Target: a band gap of 1.00 eV for HfS2 (CdI2 type), within 0.01 eV. The setting varied is biaxial strain in the (0001) plane, and each run uses r2SCAN in Quantum ESPRESSO. The crystal structures had been relaxed beforehand with PBE+D3(BJ). No settings other than -2, -1, 0, +1 and +2 % are available for calculation.

At 0 %, the first result is 0.95 eV. This is too low, and one run does not show which way to move, so a second run is made at -2 %. It gives 0.83 eV. Drawing a straight line through the last two results gives about +0.8 %, so the next run is at +1 %, the nearest setting. It gives 1.00 eV. That meets the target of 1.00 eV within the tolerance, and the search stops after three runs.